Finding the biaxial strain in the (001) plane that sets the volume per atom of Sn (I4_1/amd)

The goal is a volume per atom of 28.4 Å³ for Sn (I4_1/amd), within 0.1 Å³. We vary the biaxial strain in the (001) plane and calculate with PBE in VASP. Calculations are available only at -3, -1.5, 0, +1.5 and +3 %.

The first run, at +1.5 %, gives 28.9 Å³. So far the value is too high. The next setting is 0 %, chosen because stretching a crystal usually gives it more volume. It gives 28.4 Å³. The target is reached within the tolerance. In total, two runs were made.